Which of 8 crystals of space group Cmmm that contain platinum has a mean nearest-neighbour distance of 2.7899 Å, within 0.0300 Å? To answer this, the mean nearest-neighbour distance was calculated for one candidate at a time with PET-OMat-S in UPET. Already available for all candidates is the mean atomic mass, as listed here.

| candidate | mean atomic mass (u) |
|---|---|
| Fe7Pt | 73.25 |
| PdPt3 | 172.91 |
| Mn2Ni5Pt | 74.80 |
| Fe2NiPt | 91.37 |
| PtRuS4 | 70.73 |
| ZnPt3O6 | 74.66 |
| Pt2PbO3 | 107.56 |
| LaPdPt4 | 170.94 |

Earlier results for crystals of space group Cmmm that contain platinum show that those with a higher mean atomic mass mostly have a larger mean nearest-neighbour distance. This trend guided the choice of candidates.

1. First in line is Fe7Pt, yielding 2.4571 Å.
2. Since the value is below the target, the next choice is Pt2PbO3, whose mean atomic mass is higher at 107.56 u. The result is 2.1530 Å.
3. This step, to Pt2PbO3, took the result away from the target despite the rule of thumb, and the mean atomic mass is therefore not all that matters. Since the value falls short, a candidate with a higher mean atomic mass comes next. That is PdPt3 (172.91 u), which gives 2.7969 Å.

The search thus ends with this crystal, which meets the target within the tolerance.